# Target maximum zone-centre phonon frequency without LO shift of Mg4TeSe3 (Pm-3m): determination of the biaxial strain in the (111) plane

Calculations with HISS in the unnamed plane-wave code determine the biaxial strain in the (111) plane at which the maximum zone-centre phonon frequency without LO shift of Mg4TeSe3 (Pm-3m) comes to 281.30 cm⁻¹, within 2.00 cm⁻¹. The accessible settings are limited to -2, -1, 0, +1 and +2 %.

First run: 0 %, with 271.77 cm⁻¹.

Since the result is too low and the direction is not yet known, a second run at -2 % follows, giving 288.38 cm⁻¹.

A straight line through the last two runs reaches the target at about -1.1 %. The nearest available setting, -1 %, gives 280.11 cm⁻¹.

At -1 %, 280.11 cm⁻¹ meets the target of 281.30 cm⁻¹, after three runs.